Control of the lattice parameter c of AlN (wurtzite) by the pressure

To find where the lattice parameter c of AlN (wurtzite) equals 4.9123 Å within 0.0060 Å, we vary the pressure and calculate each setting with MEAM in LAMMPS. We compute this quantity only at 0, 5, 10, 15 and 20 GPa.

A first calculation at 0 GPa gives 4.9782 Å. With the current value too high, we turn to 10 GPa, because pressure usually shortens the lattice parameters. This run yields 4.9138 Å. The result meets the tolerance, and no further runs are needed.